Which of 9 crystals that contain molybdenum has a minimum direct gap of 1.37 eV, within 0.02 eV? The minimum direct gap is calculated for one candidate at a time with r2SCAN+D3(BJ) in VASP 6.6.1. The candidates, with their known mean atomic mass:

| candidate | mean atomic mass (u) |
|---|---|
| MoSeS (P6_3mc) | 69.0 |
| MoSeS (Pnma) | 69.0 |
| WMo3Se7S (Cm) | 88.0 |
| MoS2 (R3m) | 53.4 |
| MoSeS (P-6m2) | 69.0 |
| TaReMo2S8 (Pmm2) | 68.0 |
| Mo2TeSeS2 (P3m1) | 77.1 |
| Mo2Se3S (Pmn2_1) | 76.8 |
| Mo4Se7S (Pm) | 80.7 |

Candidates are selected according to a trend among crystals that contain molybdenum: earlier results show that a higher mean atomic mass mostly goes with a smaller minimum direct gap.

The first calculation, of MoSeS (P6_3mc), yields 1.63 eV. Too high, so the search turns to a higher mean atomic mass, choosing Mo2Se3S (76.8 u), which gives 1.38 eV. This meets the target of 1.37 eV within the tolerance, so the crystal is the one looked for.